### Matching a wanted density within crystals that contain tungsten

Target: a density of 6.662 g/cm³, with a tolerance of 0.400 g/cm³, from a pool of 13 crystals that contain tungsten. We calculate candidates one by one with PBEsol in VASP.

For all candidates the mean atomic mass is known in advance:

```
candidate  structure  mean atomic mass (u)
Re7W            Pmmm                 185.9
WMoO5           Pmmm                  51.4
Ti2W2CN        I-4m2                  81.6
NbW3          P4/mmm                 161.1
W2B           I4/mcm                 126.2
TaAg2W          Imm2                 145.1
WSiGe2         P-4m2                  89.3
TaWN2           P3m1                  98.2
RhW             Pmma                 143.4
Ti2W2SiC3      P-3m1                  65.9
WSnO5             C2                  54.6
TaNbW2Si8       Cmm2                  72.2
AgW             R-3m                 145.9
```

In earlier results for crystals that contain tungsten, the density was mostly higher where the mean atomic mass was higher. This tells us which candidate to try next.

The first candidate is W2B, and its density comes out as 17.231 g/cm³.

Above the target, so a lower mean atomic mass is next: WMoO5 with 51.4 u. Result: 6.505 g/cm³.

That matches the target 6.662 g/cm³ within the tolerance, so this is the crystal we wanted.